For NaLaZr2O6 (P4/mmm), the question is which pressure gives a mean nearest-neighbour distance of 2.1822 Å, within 0.0030 Å. Calculations with r2SCAN, run in the unnamed code, are used to answer it. For this question, results exist at 0, 4, 8, 12 and 16 GPa only.

We begin at 0 GPa, where the calculation gives 2.2159 Å.
The value so far is too high. Since pressure usually brings the atoms closer together, the next setting to try is 8 GPa, which gives 2.1838 Å.
This meets the target within the tolerance, and the search stops after two runs.